Selection of a crystal by Debye temperature from crystals of space group I-4m2

Among 13 crystals of space group I-4m2, we search for one with a Debye temperature of 403.7 K, within 10.0 K. Candidates are calculated one at a time with PET-OMat-S in UPET.

Each candidate's mean nearest-neighbour distance, as obtained in earlier calculations, is given in the table.

```
candidate,mean nearest-neighbour distance (Å)
GdErV2O8,1.8381
CsRb2Ga9,2.8698
CaCoPdP2,2.4701
Ga3In2As4P,2.5267
KLiMnS2,2.6461
Hg3SeS2,2.6228
Hg5Te2S3,2.6937
LaMnRuSi2,2.5736
In3As2P,2.6369
CaCoNiGe2,2.5128
ZnCd2Te2Se,2.6986
CaZnNiP2,2.5163
HfPtRuSi2,2.4799
```

The choice is guided by earlier results for crystals of space group I-4m2: where the mean nearest-neighbour distance is larger, the Debye temperature is mostly lower.

The Debye temperature of CaCoPdP2, the first candidate, comes out as 434.8 K. The result is too high. Next is LaMnRuSi2, whose mean nearest-neighbour distance is larger (2.5736 Å), giving 410.5 K. With the target of 403.7 K met within tolerance, this crystal ends the search. In total, two runs were made.